## Adjusting strain along [0001] under uniaxial stress to reach a chosen density in ZrPtS4 (P3m1)

The question was at which strain along [0001] under uniaxial stress the density of ZrPtS4 (P3m1) came to 5.673 g/cm³, within 0.006 g/cm³. This was answered by PBE+D3(BJ) calculations in VASP. We could run the calculations at -0.8, 0, +0.8 and +1.6 %, and at no other settings.

First run at +1.6 %: 5.558 g/cm³. Since the value was too low and stretching a crystal usually lowers its density, the setting was moved to 0 %. That run gave 5.634 g/cm³. From a straight line through the last two points, the target lay at about -0.82 %. At -0.8 %, the nearest available setting, the result was 5.671 g/cm³. That met the target within the tolerance. The search was closed after three runs.